Screening crystals that contain nitrogen for a target effective hole mass

The aim is to find which of 8 crystals that contain nitrogen has an effective hole mass of 0.235 mₑ, within 0.020 mₑ. The effective hole mass is calculated with LDA in PySCF 2.15.1, one candidate at a time. The calculations use structures relaxed with PBE.

Earlier calculations give the minimum direct gap of each candidate, listed below.

```
candidate          minimum direct gap (eV)
ScAlInN3 (P3m1)                      2.103
YScGaN3 (P3m1)                       1.735
AlGaPN (Pmc2_1)                      0.745
ScGaN2 (P3m1)                        2.116
GaN (wurtzite)                       1.659
Sc2ZrS2N2 (P-6m2)                    0.649
ScAlGaN3 (P3m1)                      1.899
AlBN2 (P3m1)                         4.918
```

Earlier results for crystals that contain nitrogen show that those with a larger minimum direct gap mostly have a larger effective hole mass, which guides the choice.

1. First, ScGaN2 is calculated: 2.458 mₑ.
2. The value is above the target. A candidate with a smaller minimum direct gap, Sc2ZrS2N2 at 0.649 eV, gives 0.222 mₑ.

The result is within tolerance, and the search ends with this crystal after two runs.